Among 15 crystals that contain arsenic, a crystal with a band gap of 3.5 eV is sought, with a tolerance of 0.1 eV. Each candidate is calculated in turn, using HSE06@PBE in GPAW. The geometries used here come from an earlier relaxation with PBEsol. The table below gives the known mean atomic mass for every candidate.

| candidate | mean atomic mass (u) |
|---|---|
| B2AsP (P3m1) | 31.9 |
| GaIn3AsP3 (Pmm2) | 72.8 |
| BaAlAsO3F2 (P-62c) | 40.7 |
| Al7GaSb4As4 (Cm) | 65.3 |
| AlGa2In3As3P3 (Cm) | 69.0 |
| BaZn2AsP (P3m1) | 74.8 |
| Ga4As2PN (Aem2) | 59.2 |
| Al3Ga3AsP5 (P3m1) | 43.3 |
| Ga3AlAs4 (Pc) | 67.0 |
| AlB2As3 (Imm2) | 45.6 |
| BaCdAsF (P4/nmm) | 85.9 |
| AlAsO4 (P3_221) | 27.7 |
| Ga5Sb4As (I-4) | 91.1 |
| AlGa2InAsP3 (Imm2) | 56.1 |
| Nb4As3PO16 (P1) | 36.8 |

For crystals that contain arsenic, earlier results link mean atomic mass and band gap. Those with a higher mean atomic mass mostly have a smaller band gap. This relation guides the choice.

The first candidate, AlAsO4, gives 6.0 eV. Since the result is too high, Ga4As2PN is chosen next for its higher mean atomic mass of 59.2 u. It yields 1.2 eV. A straight line through the last two points indicates a mean atomic mass of about 44.1 u, and Al3Ga3AsP5, whose mean atomic mass of 43.3 u is the nearest among the rest, returns 2.0 eV. Since the result is too low, Nb4As3PO16 is chosen next for its lower mean atomic mass of 36.8 u. It yields 3.9 eV. Line through the last two results: mean atomic mass ≈ 38.2 u. Nearest candidate left is BaAlAsO3F2 at 40.7 u. It gives 3.5 eV. This value is within the tolerance. The search thus ends after five runs with this crystal.